Looking through crystals of space group P-3m1 that contain platinum for a target maximum zone-centre phonon frequency without LO shift

Finding which of the 9 crystals of space group P-3m1 that contain platinum has a maximum zone-centre phonon frequency without LO shift of 216 cm⁻¹, within 10 cm⁻¹, meant calculating the candidates one after the other, which I did with SevenNet-0 in SevenNet. For each candidate, the mean nearest-neighbour distance is known from earlier calculations. Here they are:

| candidate | mean nearest-neighbour distance (Å) |
|---|---|
| Cu3Pt2 | 2.49 |
| Pd3PtTe4 | 2.78 |
| Cu2Pt3 | 2.54 |
| PdPtSe2 | 2.65 |
| Co2PtSi6 | 2.30 |
| PdPtTe2 | 2.81 |
| Ni3PtSi2 | 2.39 |
| PdPtS2 | 2.53 |
| Ni2PtSi6 | 2.34 |

Among crystals of space group P-3m1 that contain platinum, a larger mean nearest-neighbour distance has mostly gone with a lower maximum zone-centre phonon frequency without LO shift in earlier results, which helped decide which candidate to try.

The search began with Cu3Pt2, at 229 cm⁻¹. Being too high, the result pointed to a crystal with a larger mean nearest-neighbour distance. That was PdPtS2, at 2.53 Å, with a result of 255 cm⁻¹. Contrary to the rule of thumb, PdPtS2 took the value further from the target, which shows that the mean nearest-neighbour distance does not decide everything. The search went on nonetheless. Being too high, the result pointed to a crystal with a larger mean nearest-neighbour distance. That was Cu2Pt3, at 2.54 Å, with a result of 214 cm⁻¹. That matches 216 cm⁻¹, so this crystal is the one the search was after.